At which strain along [001] under uniaxial stress does the volume per atom of Ga2CuPS2 (I-4m2) reach 19.076 Å³, to within 0.010 Å³? Calculations with PBEsol in the unnamed plane-wave code are used to find out. Only the settings 0, +1.5, +3 and +4.5 % are available for calculation.

At +1.5 %, the starting point, the result is 18.991 Å³. So far the result is too low. Given that stretching a crystal usually gives it more volume, the setting on the side indicated is +3 %, and it yields 19.078 Å³. The result falls within the tolerance, so no further runs are needed. In all, two runs were made.